Among 10 crystals that contain cobalt, the one with a formation energy of -1.72 eV/atom, within 0.06 eV/atom, is sought. The formation energy is calculated for one candidate at a time, with PBE+U in VASP. The mean atomic mass of each candidate is available beforehand. It is shown here.

```json
[
  {"candidate": "Gd2CoNi2Si6 (P2/m)", "mean atomic mass (u)": 60},
  {"candidate": "GaCo2SbO6 (R3)", "mean atomic mass (u)": 41},
  {"candidate": "Na2CaCo2F8 (R-3m)", "mean atomic mass (u)": 27},
  {"candidate": "NaLaCo6O8 (Pm-3)", "mean atomic mass (u)": 40},
  {"candidate": "VCoF5 (C2/c)", "mean atomic mass (u)": 29},
  {"candidate": "CoCu2F5 (C2/c)", "mean atomic mass (u)": 35},
  {"candidate": "V8ZnCo3O16 (C2)", "mean atomic mass (u)": 32},
  {"candidate": "Cd2CoBiO6 (Cmc2_1)", "mean atomic mass (u)": 59},
  {"candidate": "Rb2FeCoF6 (Fm-3m)", "mean atomic mass (u)": 40},
  {"candidate": "LiCo3Ru4O12 (Im-3)", "mean atomic mass (u)": 39}
]
```

Among crystals that contain cobalt, a higher mean atomic mass has mostly been found together with a higher formation energy. The choice of candidates is guided by this.

For VCoF5, taken first, a formation energy of -2.82 eV/atom is found. The result is too low. A higher mean atomic mass is therefore sought. GaCo2SbO6 is chosen (41 u), and it gives -1.75 eV/atom. With this crystal, the search is complete after two runs.